At which biaxial strain in the (111) plane does BaTiO3 (cubic perovskite) attain a density of 5.799 g/cm³, within a tolerance of 0.020 g/cm³? Calculations with PET-OMat-S in UPET are used to answer this. The set of admissible settings is restricted to -1.2, 0, +1.2 and +2.4 %.

The search begins at 0 %, where the result is 5.902 g/cm³. At this stage the result is too high. It is known that stretching a crystal usually lowers its density. The search therefore moves to +1.2 %, where the calculated value is 5.796 g/cm³. This is sufficiently close to 5.799 g/cm³, and the search concludes at this point. By interpolation between the runs, exactly 5.799 g/cm³ corresponds to a setting of approximately +1.17 %.